# Tuning the density of MoS2 (R3m) by pressure

The pressure required for MoS2 (R3m) to have a density of 5.62 g/cm³, within a tolerance of 0.02 g/cm³, is found through a series of PBE+D3(BJ) calculations in VASP. Runs can be carried out at 0, 2, 4 and 6 GPa, and at no other setting.

At 0 GPa, the initial run gives 5.16 g/cm³. The value obtained so far is too low. Since pressure raises the density, the next run uses 4 GPa, which gives 5.49 g/cm³. A straight line through the last two runs reaches the target at about 5.6 GPa. The nearest available setting is 6 GPa, which gives 5.61 g/cm³. This is within the tolerance, and the search ends after three runs.